**Picking one of the crystals that contain chlorine by its volume per atom**

Among 8 crystals that contain chlorine, we want one whose volume per atom is 32.3 Å³, within 0.5 Å³. The volume per atom comes from revPBE+D3(BJ) calculations in Quantum ESPRESSO, one crystal at a time. Below is the mean atomic mass of each candidate. These values are already known.

\begin{tabular}{lr}
\hline
candidate & mean atomic mass (u) \\
\hline
CdCl2 (P4\_2/nmc) & 61 \\
NaCl (rock salt) & 29 \\
Rb3Ca2Cl7 (I4/mmm) & 49 \\
LiAlCl4 (P-4m2) & 29 \\
NaLiCl2 (P4/mmm) & 25 \\
LiCl (rock salt) & 21 \\
K3Ca2Cl7 (I4/mmm) & 37 \\
ZnCl2 (P4\_2/nmc) & 45 \\
\hline
\end{tabular}

We use a trend from earlier results. In crystals that contain chlorine, a higher mean atomic mass usually comes with a larger volume per atom.

First we calculate NaCl. Its volume per atom is 21.7 Å³.

Too low. We move to a higher mean atomic mass and choose Rb3Ca2Cl7, whose mean atomic mass is 49 u. The result is 32.6 Å³.

The search ends here, after two runs. This is the crystal we looked for.